The aim was to find the share of Zn replaced by Mg at which ZnSe (zinc blende) attained a volume per atom of 22.633 Å³ within 0.200 Å³. Calculations were performed with PET-MAD-S 1.6 in UPET. Only the settings 0, 25, 50, 75 and 100 % were available for the calculations.

The starting point was 25 %, with a result of 23.574 Å³. The result exceeded the target. Since one run could not indicate the direction, a further run followed at 50 %, which gave 24.472 Å³. The previous step moved away from the target. A run on the opposite side, at 0 %, yielded 22.729 Å³. At 0 %, the 22.729 Å³ obtained met the target. The search required three runs.